This memo tracks a search through 13 crystals that contain tin for a minimum direct gap of 3.381 eV, within 0.090 eV. Each candidate is run separately with PBE+D3 in GPAW. We did not relax the structures in this step. That had already been done with PBEsol.

The table gives the mean atomic mass of each candidate, which is known in advance.

```json
[
  {"candidate": "CdSnO3 (R32)", "mean atomic mass (u)": 55.8},
  {"candidate": "SnO2 (P6_222)", "mean atomic mass (u)": 50.2},
  {"candidate": "MgZnGeSnO6 (R3)", "mean atomic mass (u)": 37.7},
  {"candidate": "SiGeSnSe6 (P2)", "mean atomic mass (u)": 77.0},
  {"candidate": "SnSiO4 (Pmn2_1)", "mean atomic mass (u)": 35.1},
  {"candidate": "Si2SnO6 (C222)", "mean atomic mass (u)": 30.1},
  {"candidate": "SiGeSn2O8 (P3)", "mean atomic mass (u)": 38.8},
  {"candidate": "SiGeSn2O8 (C2)", "mean atomic mass (u)": 38.8},
  {"candidate": "SiGeSnO6 (P2)", "mean atomic mass (u)": 35.0},
  {"candidate": "ZnSnP2 (I-42d)", "mean atomic mass (u)": 61.5},
  {"candidate": "SnSiO4 (C2)", "mean atomic mass (u)": 35.1},
  {"candidate": "SnC (zinc blende)", "mean atomic mass (u)": 65.4},
  {"candidate": "CsLiSnN2 (P-4m2)", "mean atomic mass (u)": 57.3}
]
```

Within crystals that contain tin, the minimum direct gap is mostly smaller when the mean atomic mass is higher, based on earlier results. We lean on that here.

1. First up is CsLiSnN2, with a minimum direct gap of 0.867 eV.
2. That is too low, so we move to a crystal with a lower mean atomic mass: Si2SnO6, at 30.1 u. It gives 3.345 eV.

That matches the target of 3.381 eV, and the search ends with this crystal.